**Finding the volume per atom that gives La (fcc) a chosen pressure**

We look for the volume per atom at which La (fcc) has a pressure of 4.7 GPa, within 0.4 GPa, using LDA in the unnamed code. Runs are possible only at the following settings: 28.145, 29.423, 34.543, 35.821 and 36.791 Å³.

Our first run is at 36.791 Å³. It yields -3.4 GPa. So far the result is too low, and a smaller volume means a higher pressure. That points to 34.543 Å³ as the next setting. It gives -2.0 GPa. We are closer, but not there yet. Going further, to 28.145 Å³, gives 4.8 GPa. That is close enough to the target of 4.7 GPa, and the search stops. Between the runs, exactly 4.7 GPa is reached at about 28.239 Å³, by interpolation.

All of the runs mentioned so far are collected below in the order they were made.

| volume per atom (Å³) | pressure (GPa) |
|---|---|
| 36.791 | -3.4 |
| 34.543 | -2.0 |
| 28.145 | 4.8 |